# Finding the biaxial strain in its plane that gives ZrS2 (single layer) a set electron affinity

VASP calculations with HSEsol guide the search. The target is an electron affinity of 5.027 eV for ZrS2 (single layer), within 0.008 eV. We vary the biaxial strain in its plane. Before these calculations we relax all structures with r2SCAN. Our data set gives results at -1.5, -0.75, 0, +0.75 and +1.5 % only.

Run one uses 0 % and yields 5.072 eV.

Too high. To find the direction we need a second point. At +1.5 % the result is 4.989 eV.

Fit a straight line to the last two points. It predicts the target at about +0.81 %. At +0.75 %, the nearest setting, we obtain 5.030 eV.

This lies within the tolerance of the target, so the search ends.

For reference, the table collects all runs in order.

| strain (%) | electron affinity (eV) |
|---|---|
| 0 | 5.072 |
| 1.5 | 4.989 |
| 0.75 | 5.030 |